# How the thickness of a film with (11-20) faces can bring AlCu (WC type) to a wanted mean nearest-neighbour distance

In this section I look for the thickness of a film with (11-20) faces that brings the mean nearest-neighbour distance of AlCu (WC type) to 2.443 Å, within 0.003 Å, with calculations done in VASP 6.6.1 at the PBEsol level. Only the settings 4.1, 6.9, 9.7 and 12.4 Å were available for the runs.

Starting at 6.9 Å, the calculation returns 2.474 Å. The result is above the target, but with only one run it is not clear in which direction to change the setting, so I ran a second calculation at 9.7 Å, giving 2.481 Å.

Since the last change moved the value away from the target, I went to the other side instead, to 4.1 Å, where the result is 2.444 Å. That is within the tolerance, so this run concluded the search.